The question is which biaxial strain in the (001) plane gives HfCoWSi2 (I-4m2) a maximum atomic spin moment of 0.85 μB, with a tolerance of 0.02 μB. PBEsol calculations in VASP settle it. The available settings are -1.5, 0, +1.5 and +3 %. No other setting can be run.

A first run at 0 % yields 0.73 μB.

Too low, but the direction is not yet clear from a single run. A second run at -1.5 % gives 0.85 μB.

This is within the tolerance. The search is complete after two runs.